Which of 12 crystals of space group P-1 that contain oxygen has a volume per atom of 16.98 Å³, within 0.30 Å³? We calculate the volume per atom with PBE+U in VASP, one candidate at a time.

Below we list the mean atomic mass of the candidates, known beforehand.

| candidate | mean atomic mass (u) |
|---|---|
| TlFeSi3O8 | 36.34 |
| Na4Cr6TlO12 | 34.80 |
| Sr2VRuO6 | 42.32 |
| V2MnCu2O8 | 31.69 |
| Mn3FeCu3O8 | 35.95 |
| Li3Fe2SnO6 | 28.93 |
| NaV3Fe4O12 | 29.56 |
| Mn4Fe3PtO12 | 38.72 |
| Rb2CrI6O18 | 47.12 |
| K3Mn2FeO6 | 31.58 |
| Rb4Mn3O6 | 46.36 |
| Na2Mn3Ge5O14 | 33.25 |

The choice follows a trend seen in earlier results for crystals of space group P-1 that contain oxygen. Those with a higher mean atomic mass mostly have a larger volume per atom.

The first candidate is Li3Fe2SnO6. It gives 10.03 Å³.

The value is too low. Next comes Sr2VRuO6, whose mean atomic mass of 42.32 u is higher, and it gives 12.19 Å³.

Since the value lies below the target, we move to a higher mean atomic mass and take Rb2CrI6O18, at 47.12 u. It yields 16.99 Å³.

That value matches the target, 16.98 Å³, and the search ends after three runs.